We want the minimum optical phonon frequency of LaC2 (I4/mmm) to come to 325.8 cm⁻¹, give or take 3.0 cm⁻¹, by changing the pressure. Each run is a calculation with PBEsol in the unnamed plane-wave code. Only the following settings are available for runs: 0, 4, 8 and 12 GPa.

The run at 0 GPa comes first and gives 288.1 cm⁻¹. An initial calculation at the limit of the range gave a value below the target. Only settings in one direction are therefore left, and 4 GPa follows with 307.4 cm⁻¹. A straight line through the last two runs reaches the target at about 7.8 GPa. The nearest available setting is 8 GPa, which gives 324.1 cm⁻¹. The value falls within the tolerance, so no further runs are needed. In all, the search took three runs.